Which share of Co replaced by Ni gives Al2Co (antifluorite) the wanted density of states near the Fermi level

For Al2Co (antifluorite), the share of Co replaced by Ni is varied until the density of states near the Fermi level comes within 0.007 states/eV per atom of 0.559 states/eV per atom. All runs use r2SCAN in the unnamed plane-wave code. Runs are available only at 0, 25, 50, 75 and 100 %.

The search starts at 50 %. The result there is 0.533 states/eV per atom.

This falls short of the target. To learn which way the value moves, the next run is at 75 %. The result is 0.498 states/eV per atom.

By a straight line through the last two results, the target lies at about 31 %. 25 % is the nearest setting that can be used. It gives 0.558 states/eV per atom.

This is within the tolerance of the target. The search ends.